Goal: among 12 crystals that contain barium, a crystal with a mean nearest-neighbour distance of 2.2230 Å (within 0.0500 Å). Each candidate was run singly with LDA in Quantum ESPRESSO. The mean atomic mass of each candidate was already known:

```
candidate             structure  mean atomic mass (u)
Ba2LaSbS6                 Fm-3m                    73
Ba2HfTiO6                 Fm-3m                    60
BaAuSi2Ge                  I4mm                    93
Ba2SrCaTi4O12            I4/mmm                    39
BaTe                  rock salt                   132
BaMg2                  P6_3/mmc                    62
Ba2SbCl                    R-3m                   108
BaZr2PbO6                  Pmm2                    62
BaNbO3         cubic perovskite                    56
BaSrTa2O6                P4/mmm                    68
BaPd2               cubic Laves                   117
BaSr3O4                   Pm-3m                    58
```

Among crystals that contain barium, a higher mean atomic mass had mostly gone with a larger mean nearest-neighbour distance in earlier results. The search was steered by this.

1. A first calculation on Ba2LaSbS6 gave a mean nearest-neighbour distance of 2.6922 Å.
2. Result too high. Moved to a lower mean atomic mass with BaNbO3 (56 u): 2.1922 Å.

Its result lay within the tolerance, so this was the crystal looked for. The search ended after two runs.